Volume per atom of MgZn3Cd4O8 (Pm) as a function of strain along [001] under uniaxial stress

To locate the strain along [001] under uniaxial stress that brings the volume per atom of MgZn3Cd4O8 (Pm) to 13.872 Å³ (tolerance 0.006 Å³), we carried out a series of PBEsol calculations with VASP. Calculations are available only at the following settings: -2.4, -1.2, 0, +1.2 and +2.4 %.

At 0 %, the calculation gives 13.904 Å³. Because stretching a crystal usually gives it more volume, a value that is too high indicates on which side the target lies. The next run was therefore made at -1.2 % and yielded 13.870 Å³. The result is within the tolerance, so no further runs were required.